The aim is to find the strain along [010] under uniaxial stress that brings the volume per atom of Cs4Sb3As3 (Cm) to 47.184 Å³, to within 0.008 Å³. Calculations use PBE in VASP. Runs can only be done at -1.5, -1, -0.5 and 0 %.

At -0.5 %, the first result is 47.283 Å³. It is known that stretching a crystal usually gives it more volume. As the current value is too high, the search moves to -1.5 % and obtains 47.182 Å³. This lies within the tolerance of the target, so the search ends after two runs.